At what pressure does the lattice parameter a of Ta2O5 (I4/mmm) reach 5.199 Å, to within 0.002 Å? In this example we answer that question with PBEsol calculations in Quantum ESPRESSO. Only the following settings are available for the runs: 0, 2.5, 5 and 10 GPa.

Our first calculation is at 0 GPa. The result is 5.229 Å. So far the value is too high. Since pressure usually shortens the lattice parameters, the next setting to try is 2.5 GPa, which gives 5.216 Å. A linear estimate from the last two runs points to about 5.8 GPa. The nearest setting we can use is 5 GPa, and it gives 5.206 Å. We moved in the right direction, but not by enough. The next run is further on, at 10 GPa, and gives 5.195 Å. Neither 5 GPa nor 10 GPa gives a result within the tolerance, even though the target of 5.199 Å lies between them and they are adjacent settings. The closest result is 5.195 Å, from 10 GPa. If we join the two results with a straight line, the target is reached at about 8.2 GPa.

The table below lists every run described above, in the order in which they were carried out.

```
pressure (GPa),a (Å)
0,5.229
2.5,5.216
5,5.206
10,5.195
```